Searching among crystals of three elements for a target volume per atom

Here the question was which of 13 crystals of three elements reaches a volume per atom of 24.0 Å³, to within 1.0 Å³. The candidates were done one after another with r2SCAN+rVV10 in VASP.

What we did know from the start is the mean atomic mass of each crystal:

```
candidate                  mean atomic mass (u)
Zn2AsP3 (P-6m2)                           49.77
BePbBr6 (R-3)                             86.95
YCuCl4 (I-4)                              49.04
BAsI6 (R-3m)                             105.89
BAsI6 (Fm-3m)                            105.89
In3SbAs4 (I-42m)                          95.74
NaHgI3 (cubic perovskite)                120.86
CaSiH6 (P4/mmm)                            9.28
CaSiH6 (R-3m)                              9.28
LaAgS2 (I4_1/amd)                         77.72
SrHfBr6 (R-3)                             93.19
TlSbO2 (I4_1/amd)                         89.53
SrHfBr6 (Fm-3m)                           93.19
```

The choice is guided by earlier results for crystals of three elements: in those, a higher mean atomic mass mostly came with a larger volume per atom. Starting with SrHfBr6 (Fm-3m), the calculated volume per atom is 43.9 Å³. The result is above the target. I therefore moved to a crystal with a lower mean atomic mass, namely Zn2AsP3 (49.77 u), which gives 16.9 Å³. That is too low, so the next candidate should have a higher mean atomic mass: LaAgS2, with a mean atomic mass of 77.72 u. It gives 23.9 Å³. That is close enough to 24.0 Å³, so the search stops with this crystal.